Which of the crystals of three elements meets a band gap target

One candidate at a time, the band gap is calculated with G0W0@PBE in VASP until one of 11 crystals of three elements gives 2.1 eV within 0.2 eV. All structures had been relaxed with PBEsol prior to the calculations. Candidates with their known mean atomic mass:

```
candidate         structure  mean atomic mass (u)
ZnSiO3                  R-3                  28.3
Zn2TeS                P-4m2                  72.6
Al4SbAs3                 Cm                  56.8
Na2HCl                 R-3m                  20.6
MgHgTe2                 R3m                 120.0
CsGeBr3    cubic perovskite                  89.1
Al4P3N                P-43m                  26.9
Ga3InP4               P-4m2                  56.0
HfTiO4                P-4m2                  48.4
BeHgS2                  R3m                  68.4
Al2InN3               I-4m2                  35.1
```

Earlier results for crystals of three elements show that a higher mean atomic mass mostly goes with a smaller band gap. This guides the choice of the next candidate.

1. The first candidate, Al4SbAs3, gives 1.7 eV.
2. Being below the target, this result points to a crystal with a lower mean atomic mass. HfTiO4, whose mean atomic mass is 48.4 u, gives 4.0 eV.
3. The last two results, joined by a straight line, place the target near a mean atomic mass of 55.3 u. Of the remaining candidates, Ga3InP4 (56.0 u) is closest. Result 2.0 eV.

Search complete after three runs: Ga3InP4, with 2.0 eV.